This record covers a search among 14 gallium vacancies for a defect formation energy of 4.262 eV within 0.200 eV. The defect formation energy of each candidate was calculated individually, using MACE-MPA-0+D3(BJ) in MACE.

The maximum shift of a host atom of each candidate was already known from earlier calculations and is listed below.

```
candidate	crystal structure	defect	max. shift of a host atom (Å)
Ga5As4P	R3m	Ga vacancy (site 4 of 5), cell of 29 atoms	0.316
YGaN2	P-4m2	Ga vacancy, cell of 31 atoms	0.487
Ga2TeSe	–	Ga vacancy (next to 1 Ga and 3 Se), sheet, cell of 63 atoms	1.367
Ga2InN3	P6_3mc	Ga vacancy (site 1 of 2), cell of 35 atoms	0.379
Ga4TeSeS2	–	Ga vacancy (next to 1 Ga, 2 S and 1 Te), sheet, cell of 31 atoms	1.565
GaIn3As3P	R3m	Ga vacancy, cell of 31 atoms	0.558
Ga3InSe4	P3m1	Ga vacancy (site 2 of 3), cell of 31 atoms	1.209
GaAlP2	R3m	Ga vacancy, cell of 27 atoms	0.166
Al2GaInN4	Pmm2	Ga vacancy, cell of 31 atoms	0.199
Ga6PN5	Cm	Ga vacancy (site 2 of 6), cell of 23 atoms	0.420
AlGaS3	R3c	Ga vacancy, cell of 39 atoms	0.151
Ga3InSe3S	P3m1	Ga vacancy (next to 1 Ga and 3 Se), cell of 31 atoms	1.269
AlGa2As3	P3m1	Ga vacancy (site 1 of 2), cell of 23 atoms	0.328
Ga4TeSe3	P3m1	Ga vacancy (site 3 of 4), cell of 31 atoms	0.782
```

Among gallium vacancies, earlier data showed maximum shift of a host atom and defect formation energy mostly moving in opposite directions: a larger maximum shift of a host atom usually meant a lower defect formation energy. Candidates were picked accordingly.

The initial candidate, the Ga vacancy in Ga2TeSe, yielded a defect formation energy of 1.727 eV. Too low. The next candidate, the Ga vacancy in Ga4TeSe3, had a smaller maximum shift of a host atom (0.782 Å) and gave 2.244 eV. Since the value fell short of the target, the Ga vacancy in Al2GaInN4 was chosen for its smaller maximum shift of a host atom of 0.199 Å. The result was 7.519 eV. The last two results, joined by a straight line, indicated a maximum shift of a host atom of roughly 0.559 Å. The next candidate was the Ga vacancy in GaIn3As3P (0.558 Å), giving 2.420 eV. A straight-line estimate through the two latest results pointed to a maximum shift of a host atom near 0.428 Å. Among the candidates left, the Ga vacancy in Ga6PN5 (0.420 Å) was closest. Its result was 4.752 eV. By linear estimate, the target corresponded to a maximum shift of a host atom of about 0.449 Å. The Ga vacancy in YGaN2 was the closest remaining match at 0.487 Å and gave 4.292 eV. This crystal fulfilled the target, 4.262 eV, and the search ended after six runs.